# A crystal with a chosen minimum direct gap from among crystals that contain aluminium

Using Quantum ESPRESSO with PBEsol+D3(BJ), we calculate the minimum direct gap of 14 crystals that contain aluminium, one at a time, until one reaches 1.2 eV within 0.1 eV. The crystal structures were relaxed beforehand with PBE. For all candidates, the mean atomic mass is known in advance:

```json
[
  {"candidate": "Al5AsP4", "structure": "R3m", "mean atomic mass (u)": 33.37},
  {"candidate": "Al2CdTe4", "structure": "spinel", "mean atomic mass (u)": 96.68},
  {"candidate": "Al2O3", "structure": "R-3c", "mean atomic mass (u)": 20.39},
  {"candidate": "AlGa2P3", "structure": "Imm2", "mean atomic mass (u)": 43.23},
  {"candidate": "AlGa2Sb3", "structure": "Imm2", "mean atomic mass (u)": 88.62},
  {"candidate": "AlGa2N3", "structure": "Imm2", "mean atomic mass (u)": 34.74},
  {"candidate": "AlGa2As3", "structure": "I-4m2", "mean atomic mass (u)": 65.20},
  {"candidate": "MgAlInO4", "structure": "R3m", "mean atomic mass (u)": 32.87},
  {"candidate": "AlIn3O6", "structure": "R3", "mean atomic mass (u)": 46.74},
  {"candidate": "Al2CdSe4", "structure": "spinel", "mean atomic mass (u)": 68.89},
  {"candidate": "AlGa2As3", "structure": "Imm2", "mean atomic mass (u)": 65.20},
  {"candidate": "Al2AsP", "structure": "Cm", "mean atomic mass (u)": 39.96},
  {"candidate": "GaAl3As4", "structure": "P-43m", "mean atomic mass (u)": 56.29},
  {"candidate": "Al2CdS4", "structure": "spinel", "mean atomic mass (u)": 42.09}
]
```

Earlier results for crystals that contain aluminium show that those with a higher mean atomic mass mostly have a smaller minimum direct gap, which guides our choice among them.

1. We start with Al2CdTe4, which gives 0.7 eV.
2. The value is too low, and AlGa2Sb3, having a lower mean atomic mass of 88.62 u, is therefore examined. It gives 0.2 eV.
3. The result for AlGa2Sb3 breaks the rule of thumb, a reminder that the mean atomic mass is not the only factor. The search continues. Since the value falls short, we try Al2CdSe4, whose mean atomic mass is lower at 68.89 u. It gives 1.2 eV.

This crystal is the one we were looking for, and the search ends here after three runs.